This search targets a density of 5.595 g/cm³, within 0.007 g/cm³, for Si2GeSnO8 (Pm). The variable is the pressure, and rigid-ion Morse calculations in LAMMPS 22 Jul 2025 supply each value. We restrict the runs to 0, 2.5, 5 and 7.5 GPa, and no intermediate settings are computed.

The search starts at 2.5 GPa, where the result is 5.543 g/cm³. The current result is too low, and pressure raises the density. The next run therefore uses 7.5 GPa and yields 5.636 g/cm³. The linear estimate from the last two runs points to about 5.3 GPa. We run the nearest available setting, 5 GPa, and obtain 5.590 g/cm³. This is within the tolerance of the target value, so the search ends.